At which biaxial strain in the (0001) plane does the volume per atom of GaAl3N4 (P3m1) reach 10.415 Å³, within 0.010 Å³? Calculations with PET-MAD-S 1.6 in UPET answer the question. Calculations are available only at -1.5, -1, -0.5 and 0 %.

The search begins at 0 %, which gives 10.659 Å³. The value found up to this point is too high. Stretching a crystal usually gives it more volume, so the search moves to −1 %, where the result is 10.501 Å³.

A linear estimate from the two latest runs gives about −1.54 %. Running at −1.5 %, the closest available setting, yields 10.421 Å³. This meets the target of 10.415 Å³ within the tolerance, which ends the search.